At what strain along [0001] under uniaxial stress does the volume per atom of PtSe2 (CdI2 type) reach 19.56 Å³, to within 0.03 Å³? We answer this with calculations using PBE+D3(BJ) in VASP 6.6.1. The calculations can be carried out only at the following settings: -2, -1, 0, +1 and +2 %.

Starting at 0 %, the result is 19.79 Å³. It is known that stretching a crystal usually gives it more volume. With the present result too high, that points us towards −1 %, and the calculation there gives 19.67 Å³. A linear estimate from the last two runs puts the target at roughly −1.9 %. The nearest setting we can use is −2 %, and there the result is 19.54 Å³. This lies within the tolerance, so we are finished after three runs.

The table that follows lists each run in turn, in the order in which it was made.

```
strain (%)  volume per atom (Å³)
0                          19.79
−1                         19.67
−2                         19.54
```